Which of 9 crystals of three elements has a band gap of 5.36 eV, within 0.20 eV, is determined by calculating the band gap of one candidate at a time with HSE06 in VASP. The mean nearest-neighbour distance of each candidate is known from earlier calculations and is listed below.

```
candidate,structure,mean nearest-neighbour distance (Å)
Ba2MgO3,P-3m1,2.5166
GaSiO3,P-31m,1.8005
MgHgTe2,I-42d,2.8074
Ge4Te3Se,Pm,2.7087
GaIn3As4,Pm-3m,2.8004
CsPbBr3,cubic perovskite,3.2281
CuPN2,I-42d,1.7571
KNbS3,cubic perovskite,2.6159
Zr3HfO8,I-42m,2.0632
```

Earlier results for crystals of three elements show that those with a larger mean nearest-neighbour distance mostly have a smaller band gap. This guides the choice of candidates.

The search begins with CsPbBr3, which gives 2.31 eV.

With the value too low, the next choice is Ba2MgO3, whose mean nearest-neighbour distance of 2.5166 Å is smaller. The calculation gives 3.48 eV.

This is below the target, so a crystal with a smaller mean nearest-neighbour distance is taken next: GaSiO3, with a mean nearest-neighbour distance of 1.8005 Å. It gives 5.42 eV.

With this result the target of 5.36 eV is met within the tolerance, and the search among the crystals ends here.